Selection from crystals of four elements by minimum direct gap

For 9 crystals of four elements, the aim was to find one with a minimum direct gap of 4.938 eV, within 0.200 eV. The minimum direct gap was obtained one candidate at a time, with G0W0@r2SCAN in VASP 6.6.1. Before these calculations, the structures were relaxed with r2SCAN+D3(BJ). Known values of the mean atomic mass for all candidates are listed below.

```
candidate             mean atomic mass (u)
TiAs2O6F2 (P-3m1)                    30.15
GaBAsN (P-6m2)                       42.37
Na2La2SbCl5 (I4/mmm)                 62.28
TiP2O6F2 (P-3m1)                     22.16
TiSb2O6F2 (P-3m1)                    38.67
Hf2Sn2SeS7 (P3m1)                    74.82
TiN2O6F2 (P-3m1)                     19.08
Zr2Sn2SeS7 (P3m1)                    60.27
GaInSeS2 (Cmc2_1)                    65.53
```

The candidates were chosen with the help of earlier results for crystals of four elements, in which a higher mean atomic mass mostly goes together with a smaller minimum direct gap. The first candidate taken was Hf2Sn2SeS7, and its minimum direct gap came out as 2.263 eV. Too low, so the search moved to a lower mean atomic mass, choosing TiSb2O6F2 at 38.67 u. It gave 3.633 eV. Too low a result was obtained, and the next candidate, TiP2O6F2, was picked for its lower mean atomic mass of 22.16 u. Its result is 4.989 eV. With this value the target of 4.938 eV is reached within the tolerance, and this crystal was taken as the answer after three runs.